This section determines which share of Se replaced by S brings the volume per atom of NbSe2Br2 (C2/m) to 24.77 Å³ within 0.06 Å³, using PBE+D3(BJ) in the unnamed plane-wave code. Calculations are available only at 0, 25, 50, 75 and 100 %.

The search starts at 75 %, where the result is 24.11 Å³. The result lies below the target. To find out which way to move, a second run is made at 50 %, giving 24.47 Å³. A straight line through the last two runs reaches the target at about 29 %. The nearest available setting is 25 %, which gives 24.74 Å³. The result is close enough to 24.77 Å³ to lie within the tolerance, so the search stops here.

Every run mentioned above appears in the following table, ordered as the runs were carried out.

| share replaced (%) | volume per atom (Å³) |
|---|---|
| 75 | 24.11 |
| 50 | 24.47 |
| 25 | 24.74 |